### A search over the strain along [001] under uniaxial stress for a wanted transverse strain of FeNi6Pt (P4/mmm)

For FeNi6Pt (P4/mmm), the strain along [001] under uniaxial stress is to be found at which the transverse strain comes to 0.36 % ± 0.06 %. Each setting is calculated with SevenNet-0 in SevenNet. We can perform runs at -1.5, -0.75, +0.75 and +1.5 %, but at no other settings.

The first run, at +1.5 %, gives -0.63 %. So far the result is too low. It is known that a crystal that is stretched in one direction usually shrinks across it. The search therefore continues with +0.75 %, and the calculation returns -0.32 %. The last two runs, joined by a straight line, point to roughly -0.90 %. The closest setting that can be used is -0.75 %, and it yields 0.33 %. The result lies close enough to the target of 0.36 %, and the search stops after three runs.